The band gap across crystals of space group I-4 and the search for a target value

Which of 15 crystals of space group I-4 reaches a band gap of 0.66 eV within 0.07 eV? We answer this by calculating each candidate in turn with PBEsol in FLEUR MaX-R8.1. We take the crystal structures as relaxed with HSE06 and do not relax them again.

The known mean atomic mass of all candidates appears in the table below.

```
candidate    mean atomic mass (u)
BeCdSi2As4                  59.66
ZnCdSi2As4                  66.71
Al2CuAgTe4                  91.97
NaGa2AgTe4                  97.59
In2AgAuS4                   82.84
LiAgB2S4                    33.08
Zn2GaPN4                    35.94
AlCdAgHgTe4                119.78
Be2GeSnAs4                  63.63
Mg2SiSnAs4                  61.89
Lu4GeSnTe2                 143.30
CaMgInAgSe4                 75.37
MgAg2SnTe4                 108.64
Cd2SiSnP4                   61.94
ZnAlGaSiAs4                 61.23
```

The search draws on earlier results for crystals of space group I-4, in which the band gap is mostly smaller where the mean atomic mass is higher.

1. The search starts with Al2CuAgTe4 and yields 1.02 eV.
2. Since the value lies above the target, we choose a higher mean atomic mass and calculate MgAg2SnTe4 (108.64 u), which gives 0.28 eV.
3. A linear estimate from the last two results suggests a mean atomic mass of about 100.08 u. Among those left, NaGa2AgTe4 is closest with 97.59 u. Its result is 0.71 eV.

The search therefore ends with this crystal after three runs.